# Target minimum direct gap of RbPbI2Br (P4/mmm): scan over pressure

The task was to find the pressure at which the minimum direct gap of RbPbI2Br (P4/mmm) reached 1.201 eV, within 0.030 eV. This was answered with calculations using rVV10 in Quantum ESPRESSO. The geometries came from an earlier relaxation with PBE. Runs were limited to 0, 1, 2 and 3 GPa, and the answer was sought among these settings only.

The first run, at 0 GPa, gave 1.460 eV. The first result, obtained at the end of the available range, was too high. Only one direction was left to search, and 1 GPa was tried next. It gave 1.297 eV. The last two runs, joined by a straight line, pointed to about 1.6 GPa. The next run was therefore made at 2 GPa, the nearest available setting, and gave 1.145 eV. The results for 1 GPa and 2 GPa lay on opposite sides of 1.201 eV, and these two settings are next to each other in the list, so no further setting was left to try. Neither result was within the tolerance. The closest was 2 GPa, giving 1.145 eV, and a straight-line estimate between them came to about 1.6 GPa.